## Finding the share of V replaced by W that gives V (bcc) the density we want

We want to find the share of V replaced by W at which V (bcc) has a density of 18.9 g/cm³, give or take 0.6 g/cm³. To get there, we run PW91 in SIESTA. Keep in mind that the choices are 0, 25, 50, 75 and 100 %. We can't do a run at any other setting.

We start at 25 % and get 9.8 g/cm³. We're under the target. To see which way things go, we try 0 %, and that gives 6.2 g/cm³.

That step took us further off, so we switch sides and try 50 %. It gives 13.2 g/cm³. A straight line through the last two runs hits the target at about 91 %. The nearest setting we can use is 100 %, which gives 18.8 g/cm³. That's within the tolerance of the target, so we can stop here.

The table below lists every run described so far, in the order it was made.

| share replaced (%) | density (g/cm³) |
|---|---|
| 25 | 9.8 |
| 0 | 6.2 |
| 50 | 13.2 |
| 100 | 18.8 |